# Crystals that contain gallium: looking for a given formation energy

We are looking for a crystal among 16 crystals that contain gallium whose formation energy is −0.41 eV/atom, give or take 0.05 eV/atom. Each candidate is calculated separately with SevenNet-0 in SevenNet 0.13.0.

Here are the volumes per atom of the candidates, all from earlier calculations.

```
candidate           volume per atom (Å³)
GaIn2BP4 (Pm)                       20.4
GaCu6Sn (P-6m2)                     13.6
AlGaPt10P2 (Pmmm)                   15.4
Ga2InP3 (P3m1)                      22.6
GdGa3O6 (C2/m)                      12.9
GaIn6Sb7 (R3m)                      35.6
GaAlN2 (P-4m2)                      11.2
ScHfGa4 (Pmma)                      17.8
Al3Ga2SbAs4 (R3m)                   24.7
Al10GaInP6N6 (P1)                   15.5
GaIn2BAs4 (Pm)                      23.3
AlGaIn2Se6 (R3)                     24.2
NaGaInCuO4 (P3m1)                   13.5
Al2Ga3Sb4As (Imm2)                  28.7
AlGa3SbAs3 (Pm)                     25.1
Al2Ga3InAs4N2 (Cm)                  19.5
```

We can use a trend from earlier results here. For crystals that contain gallium, those with a larger volume per atom mostly also have a higher formation energy.

First we calculate GaIn2BAs4 and get −0.03 eV/atom.

To bring the result down, we choose Al2Ga3InAs4N2, whose volume per atom of 19.5 Å³ is smaller. Its result is −0.25 eV/atom.

From a straight line through the last two results, the target should sit at a volume per atom of about 16.7 Å³. ScHfGa4, with 17.8 Å³, is the nearest remaining candidate and gives −0.46 eV/atom.

This is the one we were looking for, found after three runs.